Here the aim was a minimum direct gap of 0.64 eV, within 0.06 eV, among 10 crystals of space group P-6m2. Each candidate was calculated in turn at the LDA level in PySCF. Each structure had been relaxed with rVV10 before the present calculations.

Each candidate's mean atomic mass, known in advance, appears in the table below.

| candidate | mean atomic mass (u) |
|---|---|
| YPbSbI2 | 134 |
| BN | 12 |
| WMo3S8 | 61 |
| AlN | 20 |
| WMo3Se8 | 92 |
| YPbPI2 | 116 |
| WMoTe4 | 132 |
| YPbAsI2 | 125 |
| W3MoSe8 | 107 |
| WMo3Te8 | 124 |

The choice of the next candidate was based on earlier results for crystals of space group P-6m2, in which a higher mean atomic mass mostly accompanies a smaller minimum direct gap. We began with WMo3S8, whose minimum direct gap comes out as 1.34 eV. With the value above the target, we turned to WMo3Se8, whose mean atomic mass is higher at 92 u, giving 1.13 eV. Being too high, the value calls for a higher mean atomic mass. For YPbPI2, with 116 u, the result is 0.76 eV. From the last two results, a straight line meets the target at a mean atomic mass of roughly 124 u. Among those left, WMo3Te8 is nearest with 124 u, and its result is 0.76 eV. Next, YPbAsI2 was chosen for its higher mean atomic mass of 125 u, since the previous value was too high. It yields 0.62 eV. The search among crystals stopped here, with the sought crystal identified after five runs.